At which biaxial strain in the (110) plane does the in-plane stress of ZnS (zinc blende) come to -2.06 GPa, within 0.20 GPa? PBEsol+D3(BJ) calculations in SIESTA 5.4.2 were used to find out. Runs were possible only at -1.5, -0.75, +0.75 and +1.5 %.

Run one was done at +0.75 % and gave 1.18 GPa. Because more stretching needs more tensile stress, and because the value so far was too high, the search continued with -0.75 %. This run gave -1.20 GPa. A linear estimate from the last two results put the target at about -1.29 %. The run was made at -1.5 %, the closest setting, and gave -2.17 GPa. The result met the target of -2.06 GPa within the tolerance, so no further runs were made.

All runs from the steps above were collected in the table below, earliest first.

```
strain (%),in-plane stress (GPa)
0.75,1.18
-0.75,-1.20
-1.5,-2.17
```